## Working out the strain along [11-20] under uniaxial stress needed for a given maximum zone-centre phonon frequency without LO shift in SiGe (wurtzite)

We used UPET with PET-OMAD-S to work out which strain along [11-20] under uniaxial stress gave SiGe (wurtzite) a maximum zone-centre phonon frequency without LO shift of 412.2 cm⁻¹, allowing 0.6 cm⁻¹ either way. Only the settings -4.5, -3, -1.5 and 0 % are admissible for the calculations.

At 0 %, the starting point, the calculation gave 400.2 cm⁻¹. That first run, at the outermost setting, gave a value that was too low. Nothing lay past it, so we went the other way to -3 %, and the result was 408.0 cm⁻¹. The linear estimate from the last two runs put the target at about -4.6 %, so we went to -4.5 %, the nearest available setting. That gave 412.2 cm⁻¹. This was close enough to 412.2 cm⁻¹, so no further runs were needed.